**Locating a wanted transverse speed of sound among crystals that contain arsenic**

Calculations with MACE-MPA-0 in MACE search 14 crystals that contain arsenic for a transverse speed of sound of 1.927 km/s, within 0.070 km/s, one candidate at a time. The following table reports the mean nearest-neighbour distance of each candidate as known from earlier calculations.

```
candidate            mean nearest-neighbour distance (Å)
AlGa4As5 (Imm2)                                     2.48
MnAsS (Pnma)                                        2.37
AlGa2AsP2 (P3m1)                                    2.39
AlAs (rock salt)                                    2.64
Al6As3P2N (P31m)                                    2.22
Y2Pt2SbAs (R3m)                                     2.79
KCa4AsO3 (P-6m2)                                    2.39
Ca4BiAs (I4mm)                                      3.14
Tl3AsSeS2 (Cm)                                      2.64
Ga2In2AsP3 (Cmm2)                                   2.47
Al4As3P (Pm)                                        2.44
CsRbAgAsCl6 (F-43m)                                 2.79
Al8AsP7 (R3)                                        2.34
MgCdGe2As4 (P222_1)                                 2.52
```

The choice follows a trend from earlier results for crystals that contain arsenic: those with a larger mean nearest-neighbour distance mostly have a lower transverse speed of sound.

The first candidate is Al6As3P2N, and its transverse speed of sound is 3.216 km/s. The value lies above the target, and AlAs, with a larger mean nearest-neighbour distance of 2.64 Å, comes next. The calculation yields 2.877 km/s. Since the value is too high, the search moves to Y2Pt2SbAs, whose mean nearest-neighbour distance is larger at 2.79 Å. Its result is 1.885 km/s. This crystal fits the target of 1.927 km/s, and the search concludes after three runs in total.